The task is to determine at which biaxial strain in the (001) plane the band gap of MgZn3O4 (Cm) comes to 1.08 eV within 0.01 eV. Each run is a PBE calculation in VASP 6.6.1. We are restricted to the settings 0, +1.5, +3 and +4.5 %, and no other runs can be performed.

Our first run is made at 0 %, and it gives 1.26 eV. The value from the first run, made at an extreme setting, is too high. Because no setting lies further out on that side, the search must turn toward the others, and the next run, with +3 %, gives 1.08 eV. The result lies within the tolerance, and the search for 1.08 eV is complete after two runs.